Locating the target degree of spin polarisation near the Fermi level in a screen of crystals that contain iron

Which of 10 crystals that contain iron has a degree of spin polarisation near the Fermi level of 51.9 %, within 0.7 %? We calculate the degree of spin polarisation near the Fermi level for one candidate at a time, with LDA in GPAW 26.7.0. Structures come from an earlier relaxation with r2SCAN. For guidance, the table gives the mean atomic mass of every candidate, already known.

```
candidate                  mean atomic mass (u)
FeNiPt2 (P3m1)                              126
Fe3Pt (Cu3Au type)                           91
Ba2NbFeO6 (P4/mmm)                           52
LaFeO3 (cubic perovskite)                    49
Mn5FeSn2 (Amm2)                              71
Ba2TaFeO6 (P4/mmm)                           61
BiFeO3 (R3c)                                 63
FeNi3 (Cu3Au type)                           58
RbFeCl3 (P6_3/mmc)                           50
FePd3 (Cu3Au type)                           94
```

The choice is guided by earlier results for crystals that contain iron: there, a higher mean atomic mass mostly means a lower degree of spin polarisation near the Fermi level.

We start with RbFeCl3. Its degree of spin polarisation near the Fermi level comes out as 100.0 %. Above target. The next candidate, FeNiPt2, has a higher mean atomic mass of 126 u and gives 36.9 %. This is too low, so next is a crystal with a lower mean atomic mass: FePd3, with 94 u. It gives 51.5 %. This is the crystal that was looked for, and the search ends.